In this exercise, the strain along [111] under uniaxial stress is varied until the volume per atom of Rb3Bi (Fm-3m) equals 47.60 Å³ within 0.03 Å³. The values are calculated with PET-OMat-S using UPET. The search is restricted to the settings at which runs can be performed, namely -0.75, 0, +0.75 and +1.5 %.

The first run, at 0 %, gives 47.83 Å³. We know from physics that stretching a crystal usually gives it more volume. With the present value too high, the appropriate next setting is −0.75 %, and the calculation there gives 47.60 Å³. This agrees with the target within the tolerance, and the search concludes.